This entry searches 9 crystals that contain aluminium for one with an effective hole mass of 0.91 mₑ, allowing 0.04 mₑ. I calculate candidates in turn with revPBE, using VASP. These calculations start from structures relaxed earlier with PBEsol. Earlier calculations already give the band gap for every candidate. These values are collected in the following table.

| candidate | structure | band gap (eV) |
|---|---|---|
| Sc2Zn2AlInO8 | Cm | 2.1 |
| AlGaInB5N8 | Pm | 2.6 |
| Al2AsP | Pm | 1.4 |
| AlGaInAs3 | Pm | 0.5 |
| Al2AsP | F-43m | 1.5 |
| AlGaIn2O6 | R3 | 2.3 |
| Al2AsP | Ima2 | 1.3 |
| Al2AsP | R3m | 1.4 |
| AlGaInAs3 | Pc | 0.6 |

Among crystals that contain aluminium, the band gap and the effective hole mass have mostly risen together in earlier results: where the band gap is larger, the effective hole mass is usually larger. The search uses this as a guide.

I start with AlGaIn2O6, which gives 1.73 mₑ. The result is above the target. I turn to a crystal with a smaller band gap, Al2AsP (Ima2) (1.3 eV), which gives 0.31 mₑ. A linear estimate from the last two results gives a band gap of about 1.7 eV. The closest remaining candidate is Al2AsP (F-43m) (1.5 eV). Its result is 0.29 mₑ. The result for Al2AsP (F-43m) moved away from the target, against the rule of thumb, so band gap is not all that matters. The search continues. Since the value is too low, a larger band gap is needed. Sc2Zn2AlInO8 has 2.1 eV and gives 0.89 mₑ. This is the crystal that was looked for, so the search ends here.